### The thickness of a film with (11-20) faces at which Mg2ZnCdS4 (P3m1) reaches the wanted electron affinity

In this part we want to find the thickness of a film with (11-20) faces at which the electron affinity of Mg2ZnCdS4 (P3m1) reaches 2.84 eV, within 0.02 eV. To answer this we ran calculations with RPBE in SIESTA. Before these calculations, the crystal structures had been relaxed with PBE. The runs were limited to 4, 6, 8.1 and 10.1 Å, so no other settings were available to us.

The run at 6 Å comes out at 2.98 eV. This is too high, and one run cannot tell us which way to go, so we tried 10.1 Å next. It gives 3.19 eV. That step made things worse, so we turned around and ran 4 Å, which gives 2.85 eV. That lies within the tolerance of the target, so no more runs are needed.

The table below lists all the runs described above, in the order in which they were made.

| thickness (Å) | electron affinity (eV) |
|---|---|
| 6 | 2.98 |
| 10.1 | 3.19 |
| 4 | 2.85 |